Out of 10 crystals of space group P4/mmm, which one comes to a mean nearest-neighbour distance of 2.2035 Å, within 0.0200 Å? We check the candidates one after another with MACE-MPA-0 in MACE. Here is the known mean atomic mass for each candidate:

```
candidate	mean atomic mass (u)
Zn4As2S	63.35
Sc2TiAlO6	26.08
LaLu2YO6	67.38
TaMoC2	75.23
Ba2TaSnO6	67.03
WMo3	117.92
NaHf2AlO6	50.29
Al4Co2NiPt	59.95
Ca2InAuO4	56.99
ScAgSe2	77.69
```

Previous results give us a rule of thumb for crystals of space group P4/mmm. When their mean atomic mass is higher, their mean nearest-neighbour distance is mostly larger too, and this guides the choice.

First up is Ca2InAuO4, and its mean nearest-neighbour distance is 2.2571 Å. That is too high, so the next pick has a lower mean atomic mass: NaHf2AlO6, at 50.29 u. It gives 2.1895 Å. This is the crystal we were looking for.